### Screening crystals that contain gallium for a target minimum direct gap

Which of 13 crystals that contain gallium has a minimum direct gap of 2.83 eV, within 0.10 eV? The minimum direct gap is calculated with PBE0 in VASP 6.6.1, one candidate at a time. Prior to these calculations, PBEsol was used to relax the structures. Listed below: the known mean atomic mass of all candidates.

```
candidate,mean atomic mass (u)
GaInSb2 (P3m1),107
Ga6AsP5 (P3m1),54
GaIn3P4 (P-43m),67
YSc4GaN6 (P4mm),35
Al3GaSb2As2 (R3m),68
Ga3Sb2As (I-4m2),88
LiGaS2 (I-42d),35
GaAlAs2 (P3m1),62
GaAlSb2 (P-4m2),85
Ga3InP4 (P-43m),56
Ga2AsP (R3m),61
YScGaN3 (P3m1),41
Ga6SbAsP4 (Cm),62
```

For crystals that contain gallium, a higher mean atomic mass has mostly gone with a smaller minimum direct gap in earlier results. The choice is guided by that.

Starting with Ga2AsP gives 2.61 eV.

That is too low, so a crystal with a lower mean atomic mass is next: Ga6AsP5, whose mean atomic mass is 54 u. It gives 2.84 eV.

This is the crystal that was looked for. It meets 2.83 eV, and the search needed two runs.